The question was which of 11 crystals of space group Cm had a bulk modulus of 100.57 GPa, within 6.00 GPa. We calculated the bulk modulus one candidate at a time, with PET-OMat-S in UPET. Earlier calculations had already given us the volume per atom of all the candidates. They are listed here.

```
candidate,volume per atom (Å³)
Cs4Sb3As3,46.788
Si4SnC5,11.495
Zn3Al3As2PS3,21.453
YSc4AlN6,11.594
Al2In6SbN7,16.434
TiTaNb2O8,13.628
W3Si4Ge2,14.233
La2Ga3In9,26.191
TaNbAsP,16.878
CoNi2Pt4IrSi8,14.056
Si5Ge4PbC2,19.018
```

For crystals of space group Cm, earlier results suggested that when the volume per atom was larger, the bulk modulus was mostly lower. That steered the choice. We picked CoNi2Pt4IrSi8 to start with, and it came out at 180.74 GPa. The value was too high. Next came La2Ga3In9, a crystal with a larger volume per atom (26.191 Å³), and it gave 46.86 GPa. The linear estimate from the last two results gave a volume per atom of about 21.323 Å³ for the target. Nearest among the rest was Zn3Al3As2PS3, at 21.453 Å³, with a result of 67.25 GPa. That was too low, so the next crystal had a smaller volume per atom. It was Al2In6SbN7, with 16.434 Å³, and it gave 96.88 GPa. That result met the target, and we were done after four runs.